At what biaxial strain in the (0001) plane does the volume per atom of InTe (P-6m2) come to 35.868 Å³ within 0.070 Å³? I determined this with PET-OMat-S+D3(BJ) calculations in UPET 0.3.1. The available runs cover -1.5, -0.75, 0, +0.75 and +1.5 % and nothing in between.

The run at 0 % comes out at 35.217 Å³. With the value too low, I used what is known from physics: stretching a crystal usually gives it more volume. That pointed me to +1.5 %, and the run gave 35.904 Å³.

That is close enough, so no further runs were needed. Between the runs, the interpolated setting for exactly 35.868 Å³ is about +1.421 %.